## Dependence of the isotopically pure lattice thermal conductivity at 300 K of SiO2 (P3_121) on biaxial strain in the (0001) plane

Target: isotopically pure lattice thermal conductivity at 300 K of SiO2 (P3_121) equal to 7.29 W/(m K) (tolerance 0.20 W/(m K)). Varied: biaxial strain in the (0001) plane. Method: PBEsol, VASP 6.6.1. Calculations are available only at -2.4, -1.2, 0, +1.2 and +2.4 %.

The first run, at 0 %, gives 5.13 W/(m K).

Below target, direction unknown. Next run at +1.2 %: 4.03 W/(m K).

A linear estimate based on the last two runs gives −2.4 %. The closest available setting is −2.4 %. It yields 7.39 W/(m K).

This value meets the target within the tolerance, and the search is finished after three runs.